The task was to identify, among 16 crystals that contain tin, a crystal with a longitudinal speed of sound of 4.1 km/s ± 0.1 km/s. I calculated candidates one by one using MACE-MPA-0 in MACE 0.3.16.

The table below gives the volume per atom of each candidate, taken from earlier calculations.

| candidate | structure | volume per atom (Å³) |
|---|---|---|
| Sr2ZrSnO6 | C2/m | 14.0 |
| Ba2Zr3SnO9 | P4/mmm | 15.2 |
| NaSn2BiO6 | R3 | 13.4 |
| Ba3ZrSn2O9 | P4/mmm | 14.9 |
| MnCoSn2 | P2/m | 18.1 |
| BaSc2SnO6 | R3 | 13.9 |
| TiCo2Sn | Heusler | 13.9 |
| MgSnSeC | R3m | 22.0 |
| Hf2SiSnO8 | Cmm2 | 11.4 |
| MgZnSnO4 | Pmc2_1 | 11.9 |
| InCoSn2 | P-6m2 | 22.4 |
| ZrSi3GeSnN8 | Pm | 12.8 |
| GeSn3Pb4 | P-43m | 37.4 |
| SiGeSn2O8 | I-4 | 10.4 |
| ZnCdSn2As4 | I-4 | 27.8 |
| NiCu4AgSn2 | Pm | 14.9 |

To choose among the candidates, I rely on earlier results for crystals that contain tin, which show that those with a larger volume per atom mostly have a lower longitudinal speed of sound.

1. Starting candidate: Sr2ZrSnO6, result 6.6 km/s.
2. The result is above the target. Next came ZnCdSn2As4, with a larger volume per atom of 27.8 Å³, which gave 3.9 km/s.
3. The result is below the target. Next came MgSnSeC, with a smaller volume per atom of 22.0 Å³, which gave 4.2 km/s.

With this result inside the tolerance, I have found the crystal, after three runs.